Calculations with HSE06@PBE in GPAW 26.7.0 determine which biaxial strain in its plane brings the ionisation energy of MoSe2 (single layer) to 5.45 eV, within 0.01 eV. The crystal structures were relaxed beforehand with PBE. For this search, runs are limited to -1, -0.5, 0, +0.5 and +1 %.

The search starts at 0 %, which gives 5.41 eV.

Below target. To find the direction, the next run is made at +0.5 %, which gives 5.43 eV.

A straight line through the two latest results gives about +1.00 %. The nearest setting that can be used is +1 %. It gives 5.45 eV.

That lies within the tolerance, so no further run is needed. Total: three runs.